The aim is to find, among 10 crystals that contain bromine, a crystal whose mean nearest-neighbour distance is 2.66 Å within 0.04 Å. We use PBEsol+D3 in GPAW and calculate one candidate at a time. The mean atomic mass is already known for every candidate and is listed below.

```
candidate,structure,mean atomic mass (u)
Cs2CdPbBr6,Fm-3m,106
CsCdI2Br,Pmmm,116
CuSbBr4,P2/m,84
CsCdBr3,cubic perovskite,97
K2SrH2Br2,P4/mmm,47
Be2Br3Cl,Cm,49
CsGeBr3,cubic perovskite,89
Ga2PBr,R3m,63
Al2PBr,R3m,41
BeBrCl,Ima2,41
```

The choice is guided by a trend seen in earlier results for crystals that contain bromine: a higher mean atomic mass mostly means a larger mean nearest-neighbour distance.

1. Our first choice is CsGeBr3, with a result of 2.95 Å.
2. This is too high, so we go to a crystal with a lower mean atomic mass: Ga2PBr, whose mean atomic mass is 63 u. It gives 2.48 Å.
3. Too low, so we pick a higher mean atomic mass. For CuSbBr4, with 84 u, we get 2.64 Å.

The search ends here, since this crystal is the one sought.